**Searching crystals of space group R32 for a crystal with a given minimum direct gap**

This report follows a search among 9 crystals of space group R32. The target is a minimum direct gap of 5.29 eV within 0.20 eV, and we calculate each candidate with HSE06 in VASP. A relaxation with PBE provides the crystal structures for these calculations.

For every candidate, the mean atomic mass is known in advance. The table lists it.

```
candidate   mean atomic mass (u)
NaNO3                         17
BaSc2TiO6                     37
LaGa3B4O12                    29
ScGa3B4O12                    24
LaSc2BiO6                     53
YGa3B4O12                     27
SnPbO3                        75
LaLu2SbO6                     71
LaSc2BO6                      34
```

Among crystals of space group R32, a higher mean atomic mass mostly goes with a smaller minimum direct gap, according to earlier results. The search uses this to pick candidates.

Our first calculation, for LaGa3B4O12, yields a minimum direct gap of 6.30 eV. To bring the value down, we take BaSc2TiO6, a crystal with a higher mean atomic mass of 37 u. The result is 3.49 eV. The linear estimate through the last two points is a mean atomic mass of 32 u. The nearest candidate still open is LaSc2BO6, with 34 u. The result is 5.23 eV. With this result the crystal matches 5.29 eV, and the search stops after three runs.